**Mean nearest-neighbour distance of MgCdS2 (P3m1) as a function of share of S replaced by Se**

For MgCdS2 (P3m1), the share of S replaced by Se is sought at which the mean nearest-neighbour distance equals 2.5209 Å, within 0.0070 Å. Calculations with MACE-MPA-0, carried out in MACE, provide the answer. Calculations can be performed only at the following settings: 0, 16.7, 66.7, 83.3 and 100 %.

The search begins at 0 %, where the value obtained is 2.4985 Å.

The search began at a setting at the edge of the range, where the value proved too low. This leaves settings on a single side, of which 66.7 % comes next. Its result is 2.5537 Å.

Drawing a straight line through the two most recent results, one expects the target at roughly 27 %. At 16.7 %, the nearest setting to this, the value is 2.5161 Å.

This result agrees with the target of 2.5209 Å within the tolerance, and the search ends after three runs.